Among 16 crystals of space group F-43m, which reaches a volume per atom of 17.5 Å³ to within 0.4 Å³? Calculations with GPAW at the PBEsol level, one crystal at a time, decide it.

Listed below is the mean atomic mass of each candidate, already known:

| candidate | mean atomic mass (u) |
|---|---|
| MnAlAgPt | 96.2 |
| TiVBe4 | 22.5 |
| SrSeO4 | 38.4 |
| Li2AuGe | 70.9 |
| Li2TlAu | 103.8 |
| InMo4Se8 | 87.0 |
| ScHfGaAu | 122.5 |
| InBTeF4 | 47.0 |
| LiMgPdSn | 64.1 |
| MgAgHgSn | 112.9 |
| SrCaZrTiO6 | 36.3 |
| Mg2CdSn | 69.9 |
| ZrHfNb4 | 106.9 |
| Co5CuO8 | 34.7 |
| Li2GaRh | 46.6 |
| Li2ZnIr | 67.9 |

Earlier results for crystals of space group F-43m show that those with a higher mean atomic mass mostly have a larger volume per atom, which guides the choice.

First up is MnAlAgPt: 14.9 Å³.

Below the target, hence MgAgHgSn next, whose mean atomic mass of 112.9 u is higher. Result: 21.1 Å³.

A linear estimate from the last two results points to a mean atomic mass near 103.2 u, so we take Li2TlAu (103.8 u), the nearest remaining, and get 17.5 Å³.

This lies close enough to the target of 17.5 Å³, which makes this crystal the answer.